A target electron affinity among films with (11-20) faces

Which of these 9 films with (11-20) faces reaches an electron affinity of 4.401 eV, within 0.060 eV? We find out by running PBEsol in the unnamed plane-wave code on one candidate after another.

We start from known values. Earlier calculations give the following band gaps:

```
candidate         crystal structure                    film  band gap (eV)
SiC2(11-20)                    P3m1                   5.9 Å           0.37
GaAlP2(11-20)                   R3m                   9.6 Å           0.89
ScAl2B3N6(11-20)                  –  8 Å, Sc at the surface           1.92
GaInSbAs(11-20)                P3m1                   6.4 Å           0.65
Al2GaAs3(11-20)                P3m1                   6.0 Å           0.20
CuAgI2(11-20)                  P3m1                   6.5 Å           1.93
CdHClO(11-20)                P6_3mc                   5.5 Å           2.88
Mg2TeS(11-20)                  P3m1                  10.7 Å           2.37
Zn2CdSe2S(11-20)               P3m1                   8.1 Å           1.79
```

The choice is guided by earlier results for films with (11-20) faces, in which those with a larger band gap mostly have a smaller electron affinity.

The first candidate, SiC2(11-20), comes out at 4.753 eV. Above the target, so we choose GaInSbAs(11-20), whose band gap of 0.65 eV is larger, and obtain 4.395 eV. This crystal meets the target, and we stop after two runs.